We look for a crystal with a mean nearest-neighbour distance of 2.6888 Å, within 0.0100 Å, among 10 crystals that contain arsenic. Each candidate is calculated separately with LAK, using VASP 6.6.1. For all candidates, the mean atomic mass is known in advance, as shown below.

<table>
<tr><th>candidate</th><th>mean atomic mass (u)</th></tr>
<tr><td>Al3InAs2P2 (Pm)</td><td>51</td></tr>
<tr><td>Cu4SbAs (P4mm)</td><td>75</td></tr>
<tr><td>Al2AsP (P-6m2)</td><td>40</td></tr>
<tr><td>In5AsP4 (R3m)</td><td>77</td></tr>
<tr><td>Ga4Sb2AsP (P-42m)</td><td>79</td></tr>
<tr><td>Al4As3P (Pmm2)</td><td>45</td></tr>
<tr><td>Ga2InB2As5 (I-4m2)</td><td>65</td></tr>
<tr><td>Al6AsN5 (P31m)</td><td>26</td></tr>
<tr><td>InAs (wurtzite)</td><td>95</td></tr>
<tr><td>Zr5Bi3As (P6_3/mcm)</td><td>129</td></tr>
</table>

Among crystals that contain arsenic, a higher mean atomic mass has mostly gone together with a larger mean nearest-neighbour distance in earlier results, and the search uses this as a guide.

Starting with Al3InAs2P2, we obtain 2.4255 Å.

The value is below the target. The next candidate therefore has a higher mean atomic mass: Ga4Sb2AsP, at 79 u, gives 2.5146 Å.

The result lies below the target, so the next choice is InAs, with a higher mean atomic mass of 95 u. This gives 2.6905 Å.

This crystal meets the requirement, and the search is complete after three runs.